I looked for the strain along [0001] under uniaxial stress that brings the band gap of Zn2TeSe (P3m1) to 1.26 eV, within 0.01 eV, using GLLB-SC in GPAW. For the geometries, I used structures that had already been relaxed with r2SCAN, a different method. Only -3.6, -2.4, -1.2 and 0 % are available as settings for the runs, so intermediate values can't be checked directly.

I started at -2.4 % and got 1.20 eV.

That's too low, and from one run there's no telling which way to go, so the second run is at -3.6 %. It gives 1.26 eV. This one is inside the tolerance, which ends the search.